Among 10 films with (101) faces, we look for a surface energy of 0.759 J/m², within 0.050 J/m². Calculations with r2SCAN+rVV10 in the unnamed plane-wave code test the candidates one after another.

From earlier calculations, we already have the mean nearest-neighbour distance for each candidate:

\begin{tabular}{lrrr}
\hline
candidate & crystal structure & film & mean nearest-neighbour distance (Å) \\
\hline
ZrSiO4(101) & I4\_1/a & 12.9 Å & 1.72 \\
NiRuSi4(101) & P4/mmm & 6.4 Å & 2.30 \\
BeO(101) & P4\_2/mnm & 11.6 Å & 1.57 \\
SrAlGaSe4(101) & P4/nbm & 7.2 Å & 2.43 \\
Ba3Lu2O6(101) & I4/mmm & 4.2 Å & 2.23 \\
YVO4(101) & I4\_1/a & 9.1 Å & 1.80 \\
CoSn2(101) & I4/mcm & 4.1 Å & 2.59 \\
NiIrSn4(101) & P4/mmm & 10.9 Å & 2.68 \\
HfGeO4(101) & I4\_1/a & 13.2 Å & 1.82 \\
Ba3Sc2O6(101) & I4/mmm & 8.1 Å & 2.19 \\
\hline
\end{tabular}

Earlier results for films with (101) faces show a trend. Those with a larger mean nearest-neighbour distance mostly have a lower surface energy. This guides the choice. We start with YVO4(101). The result is 1.291 J/m². That is too high. So a crystal with a larger mean nearest-neighbour distance comes next: Ba3Sc2O6(101), whose mean nearest-neighbour distance is 2.19 Å. It gives 0.945 J/m². Draw a straight line through the last two results. It reaches the target near a mean nearest-neighbour distance of 2.40 Å. The closest remaining candidate is SrAlGaSe4(101) (2.43 Å), which gives 0.738 J/m². The result matches 0.759 J/m² within the tolerance. The search among the crystals stops here.